The task was to find the share of Cd replaced by Zn that brought the band gap of CdTe (zinc blende) to 0.909 eV, within 0.020 eV. Calculations were done with PBEsol in FLEUR. Structural relaxation had been done separately, with LDA. Runs were possible only at 0, 25, 50, 75 and 100 %.

The first run, at 75 %, gave 1.161 eV. As the value was too high and the direction unclear, we made a second run at 25 %. The result was 0.878 eV.

With the target between the values at 25 % and 75 %, the next choice was 50 %. This gave 0.961 eV. The search ended without a match. 25 % and 50 % were adjacent settings whose results bracketed 0.909 eV, yet both fell outside the tolerance. 25 % came closest with 0.878 eV. Linear interpolation put the target at roughly 34 %.